## Target minimum direct gap among crystals of three elements

The aim is to find, among 11 crystals of three elements, one with a minimum direct gap of 4.2 eV (tolerance 0.1 eV). Candidates are calculated one by one using vdW-DF-cx in Quantum ESPRESSO 7.5. The crystal structures had been relaxed beforehand with PBEsol, not with the method used for these calculations.

The table below gives the known mean atomic mass for every candidate.

| candidate | mean atomic mass (u) |
|---|---|
| AlAsO4 (P3_121) | 27.7 |
| ZnPbS2 (Pmmn) | 84.2 |
| Na3SbS4 (I-43m) | 39.9 |
| KAuF6 (R-3m) | 43.8 |
| AlGa5N6 (P3m1) | 38.3 |
| MgCd2S3 (P3m1) | 57.6 |
| CaMgS2 (R-3m) | 32.1 |
| BaZrS3 (Pnma) | 64.9 |
| Si5GeSn2 (Cmm2) | 56.3 |
| Mg2TeSe (Pmn2_1) | 63.8 |
| Cd2TeSe (Pmn2_1) | 107.8 |

For crystals of three elements, earlier results link a higher mean atomic mass to a smaller minimum direct gap in most cases, so candidates were chosen with this in mind.

First candidate: BaZrS3, 0.9 eV. With the result too low, the next choice is AlAsO4, which has a lower mean atomic mass (27.7 u). The calculation gives 4.2 eV. That matches 4.2 eV closely enough, so the search stops after two runs.